Finding the share of O replaced by S at which AlCuO2 (R-3m) reaches a target density

For AlCuO2 (R-3m), the share of O replaced by S giving a density of 4.814 g/cm³ within 0.080 g/cm³ is located with r2SCAN calculations in the unnamed plane-wave code. The accessible settings are limited to 0, 25, 50, 75 and 100 %.

We start at 50 %, which gives 4.383 g/cm³. This is too low, and one run does not show which way to go, so a second run is made at 75 %. It gives 4.020 g/cm³. From a straight line through the last two results, the target lies at about 20 %. We run at 25 %, the nearest setting available, and obtain 4.826 g/cm³. This meets the target within tolerance, which ends the search.